Density of W2TeSe3 (P3m1) as a function of strain along [11-20] under uniaxial stress

Goal: find the strain along [11-20] under uniaxial stress at which the density of W2TeSe3 (P3m1) reaches 8.910 g/cm³, within 0.010 g/cm³. Calculations with optB88-vdW in CP2K are used to answer this. Available settings for the runs: -3, -2, -1 and 0 %, and no others.

The search starts at 0 %, which gives 8.890 g/cm³. Current result is too low, and stretching a crystal usually lowers its density. That points to -1 %, which comes out at 8.944 g/cm³. Closing this search with no hit. Best result is 8.890 g/cm³ from 0 %. The target, 8.910 g/cm³, falls between the results for the adjacent settings -1 % and 0 %, and a straight line between them would reach it near -0.4 %.